### Matching a wanted density within crystals that contain nitrogen

We look for a crystal with a density of 4.2 g/cm³, give or take 0.3 g/cm³, among 12 crystals that contain nitrogen. Each candidate is calculated in turn with r2SCAN+D3(BJ)-ATM in the unnamed plane-wave code.

For every candidate we already know the mean atomic mass, as listed below.

```
candidate         structure  mean atomic mass (u)
ScBN2                  R-3m                 20.95
NbV3N4               P4/mmm                 37.72
Ba6NO3F2               C2/m                 77.00
ScAlN2                 R-3m                 24.99
Si3N4                  P31c                 20.04
BN                 wurtzite                 12.41
H3C8NOF2             P2_1/c                 11.14
Hf3MoN4                Cmmm                 85.93
Sc3Al3Ga2In3BN12         P3                 36.61
TaNbN2                P-6m2                 75.47
Cu3N              ReO3 type                 51.16
Nb4CN3                 P3m1                 53.21
```

To choose among the candidates, we relied on a trend seen in earlier results for crystals that contain nitrogen: a higher mean atomic mass mostly comes with a higher density.

For Ba6NO3F2, the first candidate, the calculated density is 5.9 g/cm³.

Too high, so we move to a lower mean atomic mass. The candidate Nb4CN3 has 53.21 u and gives 8.0 g/cm³.

With Nb4CN3 the value went the wrong way, contrary to the rule of thumb. This shows that the mean atomic mass alone does not decide the result, and the search goes on. Since the value is too high, the next choice is ScAlN2, with a lower mean atomic mass of 24.99 u. Its result is 4.3 g/cm³.

That matches the target of 4.2 g/cm³, and the search stops after three runs.